## Searching crystals that contain magnesium for a wanted maximum zone-centre phonon frequency without LO shift

The task was to find a crystal with a maximum zone-centre phonon frequency without LO shift of 313 cm⁻¹, within 20 cm⁻¹, among 9 crystals that contain magnesium. Calculations used SevenNet-l3i5 in SevenNet, one crystal after another. The bulk modulus of every candidate was already known from earlier calculations. Here they are.

```json
[
  {"candidate": "Mg2Cu3Au (R-3m)", "bulk modulus (GPa)": 96.84},
  {"candidate": "MgZnSe2 (R3m)", "bulk modulus (GPa)": 47.34},
  {"candidate": "Mg2Al3InO8 (R-3m)", "bulk modulus (GPa)": 166.06},
  {"candidate": "MgHgF4 (Cmmm)", "bulk modulus (GPa)": 74.00},
  {"candidate": "Mg4GaCuO6 (P2/m)", "bulk modulus (GPa)": 136.48},
  {"candidate": "Ca3MgO (Pm-3m)", "bulk modulus (GPa)": 30.92},
  {"candidate": "MgSnAs2 (P3m1)", "bulk modulus (GPa)": 44.25},
  {"candidate": "MgSiAs2 (I-42d)", "bulk modulus (GPa)": 58.03},
  {"candidate": "Mg4ScNbO8 (I-4)", "bulk modulus (GPa)": 83.63}
]
```

The choice followed earlier results for crystals that contain magnesium. In these, the maximum zone-centre phonon frequency without LO shift was mostly higher where the bulk modulus was higher.

MgSiAs2 was calculated first. The maximum zone-centre phonon frequency without LO shift was 355 cm⁻¹. The result was above the target. We chose MgSnAs2, whose bulk modulus was lower at 44.25 GPa. It gave 270 cm⁻¹. A linear estimate placed the target at a bulk modulus of about 51.22 GPa. Among the remaining crystals, MgZnSe2 was closest at 47.34 GPa. It came out at 276 cm⁻¹. The target window for bulk modulus was set at 47.34 GPa to 58.03 GPa. It followed from the earlier results and the rule that guided the search. No candidate left untried had a bulk modulus inside it. The nearest value was MgZnSe2's, 276 cm⁻¹. The search ended there.